## Matching of a target Drude plasma energy within a set of elemental crystals

Which of 12 elemental crystals has a Drude plasma energy of 2.56 eV, to within 0.30 eV, is determined by calculating one candidate after another with AM05 in Elk. The geometries were not relaxed in these calculations but had been optimized earlier with PBEsol.

The Fermi velocity of each candidate, known from earlier calculations, is listed in the following table.

<table>
<tr><th>candidate</th><th>mean Fermi velocity (×10⁵ m/s)</th></tr>
<tr><td>Na (fcc)</td><td>10.6</td></tr>
<tr><td>Sr (bcc)</td><td>2.9</td></tr>
<tr><td>Au (fcc)</td><td>13.4</td></tr>
<tr><td>Ca (fcc)</td><td>3.7</td></tr>
<tr><td>Mo (bcc)</td><td>8.1</td></tr>
<tr><td>Ta (bcc)</td><td>6.1</td></tr>
<tr><td>In (I4/mmm)</td><td>15.2</td></tr>
<tr><td>Ba (bcc)</td><td>3.7</td></tr>
<tr><td>Nb (bcc)</td><td>5.7</td></tr>
<tr><td>Cu (fcc)</td><td>10.9</td></tr>
<tr><td>Na (bcc)</td><td>10.6</td></tr>
<tr><td>W (bcc)</td><td>8.2</td></tr>
</table>

The choice of the next candidate was guided by earlier results for elemental crystals, according to which the Drude plasma energy mostly rises with the Fermi velocity.

The search is started with Nb, which gives 9.41 eV. Since the value is too high, the search moves to a lower Fermi velocity. For Sr, with 2.9 ×10⁵ m/s, 2.54 eV is obtained. As this value lies within the tolerance of the target, the search among the crystals was concluded with this candidate.